One at a time, 9 crystals with the zinc-blende structure are calculated with LDA in PySCF 2.15.1 until one gives a minimum direct gap of 1.4 eV within 0.2 eV. Crystal structures were relaxed beforehand with r2SCAN.

Known values of mean atomic mass for all candidates are given in the following table.

| candidate | mean atomic mass (u) |
|---|---|
| ZnSe | 72 |
| AlP | 29 |
| AgBr | 94 |
| LiBr | 43 |
| LiF | 13 |
| CdSe | 96 |
| SiC | 20 |
| GaN | 42 |
| AlSb | 74 |

For crystals with the zinc-blende structure, earlier results show that a higher mean atomic mass mostly goes with a smaller minimum direct gap. This trend guides the choice of the next candidate.

The first candidate, AlP, gives a minimum direct gap of 3.2 eV.

A higher mean atomic mass is needed, and LiBr (43 u) is calculated next, returning 4.6 eV.

Against expectation, LiBr moves the result away from the target, so more than mean atomic mass is at work. The search proceeds. Next is AlSb, whose mean atomic mass of 74 u is higher. Its result is 1.4 eV.

With this, the crystal sought is found after three runs.